Out of 11 crystals of space group P3m1, one with a density of 5.6 g/cm³ is wanted, within 0.1 g/cm³. The density of each candidate is calculated separately, with MACE-MPA-0+D3(BJ) in MACE 0.3.16.

The following table gives the mean atomic mass of every candidate. These values are known beforehand.

| candidate | mean atomic mass (u) |
|---|---|
| Zr2TiPb3O9 | 66 |
| YGa2N3 | 45 |
| AlIn2N3 | 50 |
| ZrPtS4 | 69 |
| CdPbTeSe | 132 |
| SiSeS | 46 |
| Mg2ZnCdO4 | 36 |
| Zn2Cd4SeS5 | 68 |
| CuSbPI | 86 |
| K3BrCl2 | 45 |
| CdHg2S3 | 102 |

Since earlier results for crystals of space group P3m1 mostly pair a higher mean atomic mass with a higher density, the mean atomic mass of each candidate serves as a guide to its density.

We start with K3BrCl2, which gives 2.3 g/cm³. This is too low, so the next candidate has a higher mean atomic mass: CdPbTeSe, whose mean atomic mass is 132 u. It gives 5.8 g/cm³. That is too high. A candidate with a lower mean atomic mass is needed, so CdHg2S3 (102 u) comes next and gives 6.5 g/cm³. Contrary to the rule of thumb, CdHg2S3 moved the result further from the target. This shows that the mean atomic mass is not all that matters. We continue. Since the value is too high, the next choice is ZrPtS4, with a lower mean atomic mass of 69 u. The result is 5.6 g/cm³. This crystal meets the requirement, and the search ends here.